Calculations with vdW-DF-C09 in SIESTA are used to search 16 sheets that contain sulfur. The target is an energy above the bulk of 0.689 J/m², with a tolerance of 0.010 J/m². One candidate is calculated at a time.

For each candidate, the mean nearest-neighbour distance has already been calculated. We collect these values here.

\begin{tabular}{lrr}
\hline
candidate & form & mean nearest-neighbour distance (Å) \\
\hline
GeS & 2 layers & 2.45 \\
HfTeS & single layer & 2.65 \\
Al2Ge2S5 & single layer & 2.52 \\
ZrSeS & 2 layers & 2.60 \\
YBi2SbS6 & 2 layers & 2.70 \\
TaSeS & 2 layers & 2.51 \\
InS & 2 layers & 2.55 \\
ZrHf2Se3S3 & 3 layers & 2.58 \\
SnSeS & single layer & 2.66 \\
WMoTe2S2 & 2 layers & 2.53 \\
Sn3Se2S4 & single layer & 2.63 \\
LuVS6 & 2 layers & 2.30 \\
NbTeS & 3 layers & 2.59 \\
ZrHf2S6 & single layer & 2.54 \\
TaS2 & single layer & 2.47 \\
NbSn3S8 & single layer & 2.54 \\
\hline
\end{tabular}

Earlier results for sheets that contain sulfur show a pattern. Those with a larger mean nearest-neighbour distance mostly have a lower energy above the bulk. This guides the choice of candidates.

We begin with Sn3Se2S4. The result is 0.361 J/m². This is too low. The next candidate should have a smaller mean nearest-neighbour distance. We take GeS, with a mean nearest-neighbour distance of 2.45 Å. It gives 0.693 J/m². With this result the target is met. The search ends here.